Among 11 films with (10-10) faces, we search for one whose surface energy is 0.9 J/m² within 0.1 J/m². The candidates are calculated one by one with PET-OMat-S, using UPET. For each candidate, the mean nearest-neighbour distance from earlier calculations is listed here.

| candidate | crystal structure | film | mean nearest-neighbour distance (Å) |
|---|---|---|---|
| MgTe(10-10) | wurtzite | 7.9 Å | 2.741 |
| Cr2AlC(10-10) | P6_3/mmc | 7.3 Å | 2.126 |
| NiSb(10-10) | NiAs type | 10.3 Å | 2.545 |
| Cs3BrCl2(10-10) | P-3m1 | 8.6 Å | 3.294 |
| CrGeTe2(10-10) | P-3m1 | 14.4 Å | 2.820 |
| SrCu4As2(10-10) | R-3m | 4.9 Å | 2.503 |
| TiTaN2(10-10) | P-3m1 | 5.1 Å | 2.075 |
| CoAg(10-10) | R-3m | 5.5 Å | 2.481 |
| IrSn(10-10) | NiAs type | 3.5 Å | 2.630 |
| SnPb2Te2Se(10-10) | P-3m1 | 15.7 Å | 3.014 |
| Tc(10-10) | hcp | 14.1 Å | 2.671 |

In films with (10-10) faces, as earlier results show, the surface energy mostly decreases as the mean nearest-neighbour distance becomes larger. This served as our guide in the search. The first candidate is Cs3BrCl2(10-10), and its surface energy comes out as 0.2 J/m². The result is below the target. We therefore pick SnPb2Te2Se(10-10), whose mean nearest-neighbour distance is smaller at 3.014 Å, and obtain 0.3 J/m². Since the value is too low, the next choice is MgTe(10-10), with a smaller mean nearest-neighbour distance of 2.741 Å. Its result is 0.3 J/m². The last result falls short, so we go to SrCu4As2(10-10), where the mean nearest-neighbour distance is smaller (2.503 Å). The calculation gives 0.9 J/m². That matches the target of 0.9 J/m², and the search stops after four runs.